### Looking through crystals that contain selenium for a suitable band gap

Using VASP with HSE06, the band gap is calculated for one candidate at a time, to find which of 11 crystals that contain selenium has a value of 3.60 eV, within 0.10 eV. A separate method, r2SCAN, was used to relax the crystal structures before these calculations were made. Before the search starts, the mean atomic mass of each candidate is known. The values are given below.

| candidate | mean atomic mass (u) |
|---|---|
| SiSe2 (Fd-3m) | 62.0 |
| LaTlSe2 (R-3m) | 125.3 |
| Zn6Te5Se (Cmmm) | 92.4 |
| Sn2Se3S (R-3m) | 84.4 |
| ZrPtSn2Se8 (C2/m) | 96.3 |
| Mg3BeSe4 (P-43m) | 49.7 |
| CdHg2Se2S (Imm2) | 117.3 |
| La2BeSb2Se (P-6m2) | 101.6 |
| Ga2TeSe2 (P1) | 85.0 |
| La2HSeSF (P-6m2) | 68.1 |
| Zn2BeSe2S (P3m1) | 55.0 |

Earlier results for crystals that contain selenium show that those with a higher mean atomic mass mostly have a lower value of the band gap. This was used to guide the choice of candidates. The search starts with ZrPtSn2Se8, which gives 0.71 eV. Since the result is below the target, a crystal with a lower mean atomic mass is chosen next. This is Mg3BeSe4, whose mean atomic mass is 49.7 u, and it gives 3.71 eV. A linear estimate points to a mean atomic mass of about 51.4 u. Among the remaining crystals, Zn2BeSe2S is closest (55.0 u). For it, 3.08 eV is found. Since no untried candidate has a mean atomic mass between 49.7 u and 55.0 u, which is where the results and the search rule place the wanted crystal, the search ends without a result. Mg3BeSe4 came closest, with 3.71 eV.